The question is which biaxial strain in the (001) plane gives Ni2Pd2SiGe3 (Pm) a strain normal to the plane of −1.66 %, within 0.40 %. It is answered by calculations with PET-OMat-S, carried out in UPET. Calculations are available only at the following settings: -3, -1.5, +1.5 and +3 %.

The first run, at −1.5 %, gives 1.96 %.

Because a crystal that is stretched in a plane usually gets thinner across it, a value that is too high points the search towards +1.5 %, where the result is −1.81 %. That is close enough to −1.66 %, and no further runs are made. In total two runs were needed.